At what biaxial strain in the (001) plane does the mean nearest-neighbour distance of TaNbAl2O8 (Cm) reach 1.8259 Å, within 0.0008 Å? Calculations with PET-MAD-S 1.6+D3(BJ) in UPET answer the question. Runs were possible at a fixed set of values, namely -3, -2, -1 and 0 %.

We start at 0 %. The result is 1.8310 Å. So far the value is too high. Physics tells us that stretching a crystal usually moves its atoms apart. That points the search toward −2 %. The run there gives 1.8201 Å. A straight line through the last two runs reaches the target at about −0.9 %. The nearest available setting is −1 %, which gives 1.8257 Å. This meets the target closely enough, and the search ends.